Selecting from crystals of four elements by Young's modulus

Among 15 crystals of four elements, one with a Young's modulus of 130.34 GPa is sought. The tolerance is 9.00 GPa. Candidates are calculated one after another with MACE-MPA-0+D3(BJ) in MACE. The following table gives the volume per atom of each candidate. The values come from earlier calculations.

```
candidate    structure  volume per atom (Å³)
Cs3TaNb2O9        P4mm                 18.68
Sr2TaBiO6       P2_1/c                 14.81
Sc2HfSiO7           Cm                 13.09
Zr2HfSnO8         C222                 14.41
AlGaIn2O6        P-3m1                 11.42
SrSc2B2O7          R32                 16.69
Li4TaNb3O12         R3                 10.72
In4SbAs2P         P3m1                 29.38
Ba2TaBiO6         C2/m                 16.03
SiGeSn2O8         Cmm2                 10.44
MgZnCd2S4         P3m1                 23.07
BaBrClO6            Cc                 17.88
SrTi2SnO6        Fm-3m                 12.06
Al2Ga2SbAs3       Cmm2                 24.13
Al2SiGeO7           Cm                 10.59
```

Among crystals of four elements, a larger volume per atom mostly goes with a lower Young's modulus. The search uses this to pick candidates.

The search starts with SrTi2SnO6. The result is 260.37 GPa. The value is above the target. The next candidate should have a larger volume per atom. Cs3TaNb2O9 has 18.68 Å³, and it gives 50.31 GPa. By a straight line through the last two points, the target lies near a volume per atom of 16.16 Å³. Of the candidates left, Ba2TaBiO6 is closest, with 16.03 Å³. It yields 113.23 GPa. The straight line through the last two results points to a volume per atom of about 15.31 Å³. The next candidate is Sr2TaBiO6, at 14.81 Å³. Its value is 127.89 GPa. The result matches the target of 130.34 GPa within the tolerance. The search ends with this crystal.